For GaSb (zinc blende), we search for the pressure that brings the density to 5.962 g/cm³, within 0.020 g/cm³. Each run uses PBEsol in Quantum ESPRESSO. Only the settings 0, 1, 2, 3 and 4 GPa are available for a run, and the search stays within them.

We start at 2 GPa and obtain 5.780 g/cm³. The current result is too low. Since pressure raises the density, the next run moves to 4 GPa, which gives 5.957 g/cm³. The search ends here, since the result matches 5.962 g/cm³ within the tolerance.